**Selection of a crystal from films that contain nitrogen by its ionisation energy**

Sought: a crystal among 10 films that contain nitrogen whose ionisation energy is 5.339 eV, within 0.100 eV. The ionisation energy is obtained with revPBE in SIESTA, for one candidate at a time. Prior to these calculations, all structures were relaxed with PBE. Earlier calculations provide the band gap of every candidate. The values are shown below.

| candidate | crystal structure | film | band gap (eV) |
|---|---|---|---|
| Sc4InN5(110) | I4/mmm | 6.8 Å | 1.037 |
| YScInN3(11-20) | P3m1 | 8.4 Å | 0.840 |
| GaN(10-10) | wurtzite | 8.4 Å | 1.617 |
| B2PN(11-20) | R3m | 7.3 Å | 0.258 |
| Ca3BN3(110) | P4/mmm | 10.1 Å | 1.077 |
| Al3GaPN3(11-20) | P3m1 | 5.0 Å | 1.250 |
| YSc2N3(010) | Immm | 7.0 Å | 0.226 |
| YSc4N5(100) | C2/m | 9.4 Å | 0.649 |
| Sc2AlN3(001) | Immm | 9.2 Å | 0.964 |
| SiGeN2O(100) | P2_1 | 14.5 Å | 2.970 |

The choice was guided by earlier results for films that contain nitrogen, in which the ionisation energy is mostly higher where the band gap is larger. For the first candidate, B2PN(11-20), a value of 4.948 eV is found. With the result too low, YSc4N5(100) is taken next, as its band gap of 0.649 eV is larger. It gives 3.258 eV. Against expectation, YSc4N5(100) gives a value further from the target. The band gap thus does not account for everything, and further candidates are calculated. Since the value is too low, a candidate with a larger band gap is chosen. GaN(10-10) (1.617 eV) gives 5.401 eV. The target 5.339 eV is thereby met, so this crystal was taken as the one looked for.